Search across 14 crystals that contain carbon. Target bulk modulus: 96.20 GPa ± 5.00 GPa. Each candidate is run with PET-MAD-S 1.6 in UPET 0.3.1.

Formation energy of the candidates, from earlier calculations:

| candidate | formation energy (eV/atom) |
|---|---|
| Si5Ge2C3 (R3m) | 0.248 |
| Si3Ge2PbC2 (Cmm2) | 0.461 |
| NbSi3C4 (P3m1) | -0.148 |
| Si4SnC5 (I-4) | -0.078 |
| TiV2C3 (Immm) | -0.741 |
| Ta2AlC (R-3m) | -0.566 |
| Ta3WC4 (C2/c) | -0.501 |
| Si5Ge2C3 (C2) | 0.144 |
| ZrHfMo2C4 (C2/m) | -0.545 |
| Hf3CN2 (C2/m) | -1.707 |
| TaNbCN (P4/mmm) | -0.896 |
| TiNbGeC (R3m) | -0.717 |
| Zr3Hf3C5N (P31m) | -1.060 |
| Ti4NbRuC3N3 (Pm) | -1.091 |

Earlier results on crystals that contain carbon show a trend: where formation energy is higher, bulk modulus is mostly lower. Candidates are chosen with this in mind.

1. Starting point Zr3Hf3C5N, result 210.30 GPa.
2. Result too high. Next candidate Si5Ge2C3 (C2), formation energy 0.144 eV/atom, higher than before. Result 140.38 GPa.
3. This is too high, so a crystal with a higher formation energy comes next: Si3Ge2PbC2, whose formation energy is 0.461 eV/atom. It gives 93.25 GPa.

Si3Ge2PbC2 gives 93.25 GPa. Target met after three runs.